The task is to find the biaxial strain in the (010) plane at which SiGe (Cm) has a maximum zone-centre phonon frequency without LO shift of 433.86 cm⁻¹, within 1.00 cm⁻¹. The calculations are carried out with GFN1-xTB in tblite. Calculations are possible at -1.6, -0.8, 0, +0.8 and +1.6 %, but not at any setting in between.

At 0 %, the first calculation gives 429.19 cm⁻¹. This is too low. With only one run it is not clear which way to go, so a second run is made at -1.6 %. It gives 437.77 cm⁻¹.

A straight line through the last two runs reaches the target at about -0.87 %. The nearest available setting is -0.8 %, which gives 433.73 cm⁻¹. That is within the tolerance, so the search finishes after three runs.